Problem: at which biaxial strain in the (100) plane does the band gap of Si3GeO8 (C2/m) reach 3.3 eV, within 0.1 eV? Calculations with WC in SIESTA 5.4.2 answer this. The geometries come from an earlier relaxation with PBEsol. Only the following settings are available for calculation: -1, 0, +1 and +2 %.

The search begins at 0 %, where the value is 3.7 eV.

This is too high. One run does not show which way to go, so a second run is made at +2 %. It gives 3.3 eV. This meets the target 3.3 eV within the tolerance. The search ends, having taken two runs.